Selecting from crystals of space group P4/mmm that contain carbon by elastic constant C13

r2SCAN calculations in the unnamed plane-wave code, one candidate at a time, are used to find which of 12 crystals of space group P4/mmm that contain carbon reaches an elastic constant C13 of 63.4 GPa within 2.0 GPa. Earlier calculations give the mean nearest-neighbour distance of each candidate:

```json
[
  {"candidate": "HfTiC2", "mean nearest-neighbour distance (Å)": 2.2450},
  {"candidate": "HfTiCN", "mean nearest-neighbour distance (Å)": 2.2144},
  {"candidate": "W2SiC", "mean nearest-neighbour distance (Å)": 2.3451},
  {"candidate": "CrMoC2", "mean nearest-neighbour distance (Å)": 2.1139},
  {"candidate": "Ta2SiC", "mean nearest-neighbour distance (Å)": 2.4045},
  {"candidate": "Ta3NbC4", "mean nearest-neighbour distance (Å)": 2.2226},
  {"candidate": "ZrHfSiC", "mean nearest-neighbour distance (Å)": 2.5162},
  {"candidate": "Nb2SiC", "mean nearest-neighbour distance (Å)": 2.4146},
  {"candidate": "HfTi3C4", "mean nearest-neighbour distance (Å)": 2.1509},
  {"candidate": "TaWC2", "mean nearest-neighbour distance (Å)": 2.2058},
  {"candidate": "Nb4CN3", "mean nearest-neighbour distance (Å)": 2.2022},
  {"candidate": "TiTaCN", "mean nearest-neighbour distance (Å)": 2.1785}
]
```

Earlier results for crystals of space group P4/mmm that contain carbon show that a larger mean nearest-neighbour distance mostly goes with a lower elastic constant C13, which guides the choice.

The calculation begins with Nb2SiC and yields 81.3 GPa. The value is too high. ZrHfSiC, with a larger mean nearest-neighbour distance (2.5162 Å), gives 63.4 GPa. This crystal fulfils the requirement, and the search is complete after two runs.